This report tracks a search: we vary the biaxial strain in the (001) plane for PdPb2 (I4/mcm) until its strain normal to the plane reaches -0.52 % within 0.10 %, calculating with PBEsol in GPAW. At present the workflow accepts just the settings -1, -0.5, +0.5 and +1 %.

The first run, at -0.5 %, gives 0.47 %.
The result so far is too high. Since a crystal that is stretched in a plane usually gets thinner across it, the search moves to +0.5 %, which gives -0.48 %.
The result matches -0.52 % within the tolerance, and the search stops after two runs.